Which of 15 crystals that contain scandium has a formation energy of −1.36 eV/atom, within 0.10 eV/atom? To answer this, we run PBEsol calculations in GPAW, one candidate at a time.

Earlier calculations give the volume per atom of each candidate, as listed below.

| candidate | structure | volume per atom (Å³) |
|---|---|---|
| ScTaGa2As2 | F222 | 16.63 |
| ScZnAu6 | P4/mmm | 17.12 |
| ScCuS2 | P3m1 | 17.61 |
| Sc2ZnGeO6 | P-6m2 | 11.25 |
| ScZrHf3AlN2 | P3m1 | 16.51 |
| ScInCu2O4 | P-3m1 | 13.13 |
| Sc2BeP2Se | P-6m2 | 21.68 |
| ScZrH4 | R-3m | 8.83 |
| ScNbFe2Mo2 | Imm2 | 14.88 |
| YSc | R-3m | 26.98 |
| ScZn2Ru | Heusler | 14.83 |
| Sc4AlGaAs6 | P3m1 | 26.06 |
| YSc3O6 | R3 | 12.46 |
| YScO3 | P3m1 | 12.03 |
| YScAlN3 | P3m1 | 11.22 |

Earlier results for crystals that contain scandium show that those with a larger volume per atom mostly have a higher formation energy. I use this to guide the choice.

We start with Sc4AlGaAs6, whose formation energy comes out at −0.65 eV/atom. Because the result is too high, we move to a smaller volume per atom and choose ScCuS2 (17.61 Å³). Its result is −1.36 eV/atom. The search stops here, after two runs, because this crystal meets the target closely enough.